Among 12 silver-doped crystals, the aim is to find one with a change in volume per atom of 0.7 %, within 0.1 %, by calculating the change in volume per atom with PBEsol in GPAW 26.7.0 for one candidate after another.

Earlier calculations provide the distance to the site's neighbours for every candidate, as collected in the following table.

| candidate | crystal structure | defect | mean distance to neighbours (Å) |
|---|---|---|---|
| ZnTe | zinc blende | Ag-doped, cell of 32 atoms | 2.6942 |
| SnPb | R-3m | Ag-doped, cell of 32 atoms | 3.2714 |
| Cs2NaAlCl6 | Fm-3m | Ag-doped, cell of 40 atoms | 2.7204 |
| Cs2PdF6 | Fm-3m | Ag-doped, cell of 36 atoms | 1.9806 |
| HfSiO4 | I4_1/amd | Ag-doped, cell of 36 atoms | 2.2982 |
| Pd2Si | P-62m | Ag-doped, cell of 27 atoms | 2.5287 |
| Li5Tl2 | R-3m | Ag-doped, cell of 28 atoms | 3.0266 |
| Mg2Ge | antifluorite | Ag-doped, cell of 24 atoms | 2.7673 |
| MnGa2Se4 | I-4 | Ag-doped, cell of 35 atoms | 2.5841 |
| CuAuSn2 | R3 | Ag-doped, cell of 24 atoms | 2.7730 |
| Mg4GaBi | R-3m | Ag-doped, cell of 24 atoms | 3.0253 |
| CdCu2SnTe4 | I-42m | Ag-doped, cell of 32 atoms | 2.7103 |

For silver-doped crystals, earlier results indicate that the change in volume per atom is mostly smaller where the distance to the site's neighbours is larger. The search uses this as a guide.

The search starts with Ag-doped Mg2Ge, which gives -0.7 %.

That is too low, so a crystal with a smaller distance to the site's neighbours comes next: Ag-doped HfSiO4, whose distance to the site's neighbours is 2.2982 Å. It gives 0.9 %.

With the result above the target, Ag-doped MnGa2Se4 is chosen for its larger distance to the site's neighbours of 2.5841 Å. It gives -0.4 %.

With the result below the target, Ag-doped Pd2Si is chosen for its smaller distance to the site's neighbours of 2.5287 Å. It gives 0.7 %.

The crystal thus meets the target within the tolerance, and the search ended.